Calculations with PET-OMat-S in UPET tell us at which biaxial strain in the (0001) plane the in-plane stress of La2O3 (P-3m1) equals −2.93 GPa within 0.50 GPa. The available runs use -2.4, -1.2, +1.2 and +2.4 %, and nothing lies in between.

A first run at +1.2 % returns 2.43 GPa.

The current result is too high. Since more stretching needs more tensile stress, the next run moves to −1.2 %, which gives −2.66 GPa. The result falls within the tolerance, which completes the search.